A crystal with a chosen maximum zone-centre phonon frequency without LO shift from among crystals of space group I-42d

This search covers 8 crystals of space group I-42d and targets a maximum zone-centre phonon frequency without LO shift of 575.31 cm⁻¹ within 7.00 cm⁻¹. The maximum zone-centre phonon frequency without LO shift is calculated for each candidate in turn, with r2SCAN in the unnamed plane-wave code.

The table below lists the volume per atom for every candidate, taken from earlier calculations.

| candidate | volume per atom (Å³) |
|---|---|
| TlCuTe2 | 31.5 |
| ZnGeP2 | 19.9 |
| ZnGeAs2 | 22.5 |
| AgBSe2 | 19.1 |
| ScCuSe2 | 24.2 |
| ZnGeSb2 | 28.5 |
| NaAlTe2 | 33.9 |
| MgCdS2 | 24.0 |

Among crystals of space group I-42d, a larger volume per atom has mostly gone with a lower maximum zone-centre phonon frequency without LO shift in earlier results. We use this to pick candidates.

MgCdS2 comes first, and its maximum zone-centre phonon frequency without LO shift is 349.62 cm⁻¹. The result is below the target. Next is AgBSe2, with a smaller volume per atom of 19.1 Å³, giving 578.17 cm⁻¹. This crystal is the one we were looking for, and the search ends here after two runs.